Finding a crystal with a chosen elastic constant C12 among crystals that contain scandium

Which of these 14 crystals that contain scandium has an elastic constant C12 of 160 GPa, within 5 GPa? We find out by running r2SCAN in the unnamed plane-wave code on one candidate at a time.

Earlier calculations already give the formation energy of each candidate, so we list them here.

| candidate | structure | formation energy (eV/atom) |
|---|---|---|
| ScAlO3 | R32 | -3.49 |
| ScN | rock salt | -2.20 |
| Y2Sc5GaN8 | P4/mmm | -1.79 |
| Sc3NbN4 | Pm-3m | -1.99 |
| LaSc2S4I | P4/mmm | -2.07 |
| MgSc | CsCl type | -0.06 |
| ScInO3 | R32 | -2.81 |
| ScTe | NiAs type | -1.36 |
| ScAlO3 | R-3 | -3.52 |
| ScNbB4 | P6/mmm | -0.95 |
| Y2ScInN4 | R-3m | -1.49 |
| ScAl2InN4 | P3m1 | -1.20 |
| LiScCo4Se8 | F-43m | -0.65 |
| Sc2Ga4FeGe2 | I4/mmm | -0.44 |

Among crystals that contain scandium, a higher formation energy mostly goes with a lower elastic constant C12, judging by earlier results. That guides our choice here.

1. We try ScNbB4 first and find 53 GPa.
2. Since we're below the target, we try ScAlO3 (R32), with its lower formation energy of -3.49 eV/atom. It gives 166 GPa.
3. That lands too high. We choose ScInO3, which has a higher formation energy of -2.81 eV/atom, and get 158 GPa.

This crystal meets 160 GPa, and we need to look no further.